## Films with (010) faces: selection by ionisation energy

Calculations with LDA in GPAW 26.7.0 are made for one candidate at a time to find which of 10 films with (010) faces has an ionisation energy of 6.86 eV to within 0.07 eV. The crystal structures were relaxed with PBEsol beforehand. The band gap of each candidate is known from earlier calculations and is listed below.

```
candidate,crystal structure,film,band gap (eV)
Ge2SnTe2Se(010),Cm,8.3 Å,0.678
Ge5Te2Se2S(010),Cm,8.0 Å,0.555
ZrTiPb2O6(010),Amm2,12.0 Å,2.301
MgSnO2(010),P2_1/m,7.0 Å,1.695
Bi2Sb2Te3Se3(010),C2/m,4.2 Å,1.234
SrSnS3(010),Pnma,7.7 Å,0.947
KClO3(010),–,"8 Å, O at the surface",4.946
Ga3AsP2(010),Cm,5.8 Å,0.297
ZnGeN2(010),Pna2_1,9.6 Å,1.685
SiGeN2O(010),Cc,5.6 Å,2.163
```

Among films with (010) faces, a larger band gap has mostly gone with a higher ionisation energy in earlier results, and the search uses this to choose the next candidate. Starting with SrSnS3(010), the calculated ionisation energy is 5.71 eV. The result is too low. ZrTiPb2O6(010), with a larger band gap (2.301 eV), follows and gives 5.76 eV. Too low. Moving to a larger band gap, KClO3(010) (4.946 eV) is calculated and yields 6.91 eV. This crystal meets the target, and no further candidates need to be checked.